Which of 13 crystals that contain zinc has a band gap of 3.502 eV, within 0.080 eV? We calculate the band gap candidate by candidate with PBE+D3(BJ) in Quantum ESPRESSO. Before these calculations, we relax the crystal structures with PBE. The mean atomic mass is already known for every candidate. The table lists it:

```
candidate,structure,mean atomic mass (u)
Zn2CdSe3,P3m1,80.0
K4ZnP2,R-3m,40.5
ZnS,R3m,48.7
MgZnSi2N4,P2_1,25.2
Zn2CdTe3,P3m1,104.3
ZnCdSe2,Pmc2_1,83.9
MgZnO2,P-6m2,30.4
Zn4TeSe2S,P3m1,72.4
Zn2Cd2TeSe3,Pmm2,90.0
CdZnS2,R3m,60.5
BaZnO2,P3_121,58.7
Zn2SiSnO6,R3,37.4
Mg2Zn3Te4Se,R3m,83.4
```

Among crystals that contain zinc, a higher mean atomic mass has mostly gone together with a smaller band gap in earlier results, and the search makes use of this.

For Zn2Cd2TeSe3, the first candidate, we obtain a band gap of 0.369 eV.

To raise the result, we pick MgZnSi2N4, whose mean atomic mass is lower at 25.2 u. The calculation gives 3.528 eV.

With its value inside the tolerance around the target of 3.502 eV, this crystal completes the search after two runs.